The task is to find the share of O replaced by F at which SnO2 (rutile) has a lattice parameter c of 3.30 Å, to within 0.01 Å. The calculations use PBE in GPAW. The available settings are 0, 6.25, 12.5 and 25 %, and no others can be used for a run.

We start at 25 % and obtain 3.39 Å. With the first run at one end of the range giving too high a value, the search can only continue toward the other end. The next step is 6.25 %, which yields 3.27 Å. From the last two runs, a straight line suggests 10.9 %. We take the nearest available setting, 12.5 %, and obtain 3.30 Å. Since this lies within the tolerance, we stop here.

All the runs above appear in the table below, in the order in which they were performed.

| share replaced (%) | c (Å) |
|---|---|
| 25 | 3.39 |
| 6.25 | 3.27 |
| 12.5 | 3.30 |